For Bi2TeSe2 (single layer), the biaxial strain in its plane required to bring the ionisation energy to 6.14 eV, within 0.01 eV, was established by a series of LDA calculations with GPAW. The available settings are restricted to -1.6, -0.8, 0, +0.8 and +1.6 %.

The first calculation, performed at 0 %, yielded 6.06 eV.

A second run at +0.8 % was made to determine the direction, since the first value was too low. It yielded 6.10 eV.

From a straight line through the two most recent points, the target is expected at about +1.60 %. The run at +1.6 %, the nearest available setting, yielded 6.13 eV.

This is within the tolerance, and the search was therefore ended.